The question considered is which of 8 crystals of space group Aem2 that contain arsenic reaches a volume per atom of 29.506 Å³, with a tolerance of 0.200 Å³. The volume per atom is computed candidate by candidate, with PET-OMAD-S in UPET 0.3.1. For every candidate, the mean atomic mass is available in advance, as shown here.

```
candidate	mean atomic mass (u)
Cd2SiSnAs4	84
CdPbAs2	117
AlIn3AsP3	67
MgGa2SiAs4	61
CdSiAs2	73
CdGeAs2	84
ZnGeAs2	72
CdSnAs2	95
```

The choice of candidate is guided by earlier results for crystals of space group Aem2 that contain arsenic: where the mean atomic mass is higher, the volume per atom is mostly larger as well.

CdSiAs2 is taken first. Its volume per atom comes out as 23.950 Å³.

This result is too low. A crystal with a higher mean atomic mass is therefore next. This is CdPbAs2, with a mean atomic mass of 117 u. It gives 29.529 Å³.

This crystal is the one that was sought, and the search ends here.